**Finding the pressure that gives MgZnIN (R3m) a desired volume per atom**

To find out which pressure gives MgZnIN (R3m) a volume per atom of 14.284 Å³, within 0.100 Å³, we carry out a series of PBE+D3(BJ) calculations in VASP. Calculations are available only at the following settings: 0, 4, 8, 12 and 16 GPa.

We begin at 0 GPa and obtain 16.666 Å³. With the result too high, we can rely on a simple physical fact: pressure lowers the volume per atom. The setting that this suggests next is 4 GPa, and it gives 15.875 Å³. From a linear estimate based on the last two runs, the target should be reached near 12.0 GPa. The closest setting we can use is 12 GPa, and it yields 14.766 Å³. A linear estimate from the last two points puts the target near 15.5 GPa, so we run at 16 GPa, the closest setting, and obtain 14.339 Å³. Since this agrees with 14.284 Å³ within the tolerance, the search is complete after four runs.

The following table gathers the runs described in this section, arranged in the order in which they were performed.

| pressure (GPa) | volume per atom (Å³) |
|---|---|
| 0 | 16.666 |
| 4 | 15.875 |
| 12 | 14.766 |
| 16 | 14.339 |